**Finding the biaxial strain in the (010) plane at which Al3GaO6 (Cm) attains a target maximum zone-centre phonon frequency without LO shift**

At what biaxial strain in the (010) plane does the maximum zone-centre phonon frequency without LO shift of Al3GaO6 (Cm) come to 780.0 cm⁻¹, within 3.0 cm⁻¹? Calculations with PBE in the unnamed plane-wave code provide the answer. I could run the calculations only at the following settings: 0, +1.5, +3 and +4.5 %.

The first run, at +3 %, gave 732.7 cm⁻¹. As the result was below the target and its direction of change was not yet known, I tried +1.5 % next and obtained 753.3 cm⁻¹. The last two runs, joined by a straight line, point to about -0.4 %. I therefore calculated at 0 % and obtained 781.4 cm⁻¹. The result meets the target of 780.0 cm⁻¹ within the tolerance, which ended the search after three runs.